The question now is at which biaxial strain in the (001) plane the minimum direct gap of ZrGeO4 (I4_1/a) reaches 4.21 eV, to within 0.03 eV. I answer it with TPSS calculations in VASP. Before these calculations, the structures had been relaxed with another method, namely HSE06. Runs are possible at -1.5, -0.75, 0, +0.75 and +1.5 %, and at no other settings.

I begin at 0 %, which gives 4.33 eV.

So far the result is too high, but one point alone does not show the direction. At -0.75 % I obtain 4.46 eV.

If the value changed linearly, the target would be reached at about +0.69 %. The closest available setting is +0.75 %. It gives 4.20 eV.

This is close enough to the target of 4.21 eV, and the search ends after three runs.